Here the search is over 14 crystals that contain tin for a minimum direct gap of 0.5 eV, allowing 0.1 eV. The calculations are done one at a time with PBEsol in VASP.

Here is the formation energy for each candidate, taken from earlier calculations:

| candidate | formation energy (eV/atom) |
|---|---|
| SrTiSnPbO6 (P4/mmm) | -2.354 |
| HfCd4SnO8 (P2/m) | -1.777 |
| Na2CdSnS4 (I-42m) | -0.763 |
| MgSiGeSnN4 (Cm) | -0.511 |
| TiSnO4 (P6_3mc) | -2.184 |
| Hf2SnO6 (C222) | -2.640 |
| TiSi2SnO8 (Pmmm) | -2.474 |
| Ca2ZrSnS6 (P2_1/c) | -1.422 |
| CsSnAs (P6_3mc) | -0.390 |
| CsSnI3 (Pnma) | -1.137 |
| CaSnF4 (R-3m) | -3.073 |
| SnSiO4 (C222_1) | -2.110 |
| Zn2SnO4 (I-42d) | -1.476 |
| CaZrSnPbO6 (F-43m) | -2.378 |

Earlier results for crystals that contain tin suggest that a higher formation energy usually goes with a smaller minimum direct gap, and we use that to guide the choice.

For the first calculation I took Hf2SnO6. The result is 3.7 eV. Since the result is too high, I moved to a crystal with a higher formation energy, namely CsSnAs (-0.390 eV/atom), which gives 0.5 eV. So this is the one, and the search ends after two runs.